Using PET-MAD-S 1.6 in UPET 0.3.1, the share of S replaced by Se was adjusted from run to run to bring the mean nearest-neighbour distance of ZnS (zinc blende) to 2.3641 Å, within 0.0040 Å. The available settings are limited to 0, 25, 50 and 100 %.

A first calculation at 50 % returns 2.3759 Å. As the result exceeds the target and one run cannot indicate the way to go, a further calculation is done at 0 %, with a result of 2.3341 Å. The last two runs, joined by a straight line, point to about 36 %. Taking the nearest available setting, 25 %, gives 2.3557 Å. The search closes with no setting found. 25 % gives the closest result, 2.3557 Å, and is one of the two neighbouring settings 25 % and 50 % whose results bracket 2.3641 Å. Joining those results with a straight line gives about 35 % for the target.